The question is which of 11 crystals that contain silicon reaches a Young's modulus of 188.32 GPa within 10.00 GPa. Calculations with PBEsol in the unnamed plane-wave code address one candidate at a time.

Earlier calculations give the following values of volume per atom for the candidates.

| candidate | structure | volume per atom (Å³) |
|---|---|---|
| CdAu2SiTe4 | I-42m | 30.17 |
| WSiGe2O8 | Cmm2 | 9.68 |
| V5Si | Cmmm | 12.76 |
| SiGe3Sn2N8 | C2 | 12.09 |
| NbSi2 | P6_422 | 14.38 |
| SiC3N4 | Pm | 7.42 |
| Si2SnO6 | C2 | 14.12 |
| CaCu2SiSeS3 | Cm | 19.88 |
| Ta2SiC | Pmm2 | 14.18 |
| HfNiSi4 | R-3m | 15.22 |
| CoPtSi | half-Heusler | 13.49 |

Guide for the choice: in earlier results on crystals that contain silicon, those with a larger volume per atom mostly had a lower Young's modulus.

The first candidate is CdAu2SiTe4, with a Young's modulus of 44.39 GPa.

Below target. CaCu2SiSeS3, whose volume per atom is smaller at 19.88 Å³, gives 52.43 GPa.

That is too low. Next comes a crystal with a smaller volume per atom: Ta2SiC, at 14.18 Å³. It gives 233.90 GPa.

From a straight line through the last two points, the target corresponds to a volume per atom of about 15.61 Å³. HfNiSi4, at 15.22 Å³, comes nearest among those left and yields 185.71 GPa.

This crystal satisfies the search for 188.32 GPa. Total: four runs.